### The lattice parameter a of PbTe (rock salt) as a function of pressure

Using PBEsol in ABINIT, we search for the pressure that gives PbTe (rock salt) a lattice parameter a of 6.228 Å, within 0.010 Å. Only the settings 0, 1.5, 3 and 6 GPa were available for the calculations.

At 0 GPa, the first calculation gives 6.445 Å. The value so far is too high. Since pressure usually shortens the lattice parameters, the next setting should lie on the side that corrects this, so we try 1.5 GPa, which gives 6.379 Å. Going by a straight line through the last two runs, the target lies at about 4.9 GPa. So the next run is at 6 GPa, the nearest possible setting, which gives 6.224 Å. Since the result now agrees with the target within the tolerance, no further runs are needed.